We look for a crystal among 10 crystals of four elements with an effective electron mass of 0.14 mₑ. A deviation of up to 0.03 mₑ is accepted. Each candidate is calculated separately with Quantum ESPRESSO at the PBE+U level. The crystal structures were relaxed beforehand with PBE. Earlier calculations give the band gap of each candidate. The table below lists them.

```
candidate           band gap (eV)
Sr2CaHf2O7 (I4mm)             3.7
BaSrTi2O6 (Pm)                2.5
Be2Cd2TeSe3 (Pmm2)            0.8
MgZnW2O8 (P2)                 3.1
AlGaCu2Se4 (P-3m1)            0.6
MgZnGa4O8 (F-43m)             2.7
BaSrZr2O6 (Pmm2)              3.2
MgZnIn4O8 (F-43m)             1.5
InCu2BiO4 (P2/m)              1.7
Sr2CaTi2O7 (I4mm)             2.2
```

Among crystals of four elements, a larger band gap mostly goes with a larger effective electron mass. This comes from earlier results. It helps us pick the next candidate. Candidate 1 is MgZnIn4O8. It gives 0.21 mₑ. Too high. We move to a smaller band gap and try Be2Cd2TeSe3 (0.8 eV). The result is 0.13 mₑ. This is the crystal the search was after. It took two runs to find it.